Screening titanium-doped crystals for a chosen value of the substitution energy

Using PET-OMAD-S in UPET 0.3.1, we calculate the substitution energy of 11 titanium-doped crystals one at a time until one comes to -0.840 eV, within 0.080 eV. For reference, the table below lists the change in volume per atom of every candidate, taken from earlier calculations.

```
candidate,crystal structure,defect,change in volume (%)
ZrHfN2,P4/mmm,"Ti-doped, cell of 32 atoms",-0.838
TaNbC2,P3m1,"Ti-doped, cell of 48 atoms",-0.381
Ta5NbC6,P2/m,"Ti-doped, cell of 24 atoms",-0.747
YB2C2,P4/mbm,"Ti-doped, cell of 40 atoms",-2.071
ZrNi2Si2,I4/mmm,"Ti-doped, cell of 25 atoms",-1.061
CoSi2,fluorite,"Ti-doped, cell of 24 atoms",1.376
ScAu2,I4/mmm,"Ti-doped, cell of 27 atoms",-0.946
TaNbVC3,P3m1,"Ti-doped, cell of 24 atoms",-0.873
Ta3WMo3,R3m,"Ti-doped, −2.25% biaxial strain in the (0001) plane, cell of 28 atoms",-0.308
Zr5Ge3,P6_3/mcm,"Ti-doped, cell of 32 atoms",-0.738
MoN,P6_3mc,"Ti-doped, cell of 32 atoms",-0.124
```

The choice is guided by what earlier results show for titanium-doped crystals, namely that a larger change in volume per atom mostly comes with a lower substitution energy.

We calculate Ti-doped ZrNi2Si2 first and obtain 1.023 eV. The result lies above the target. We therefore move to Ti-doped MoN, with a larger change in volume per atom of -0.124 %, and obtain -2.360 eV. The linear estimate from the last two results places the target near a change in volume per atom of -0.545 %. The closest remaining candidate is Ti-doped TaNbC2, at -0.381 %, which yields -0.866 eV. So this crystal is the answer, matching -0.840 eV closely enough.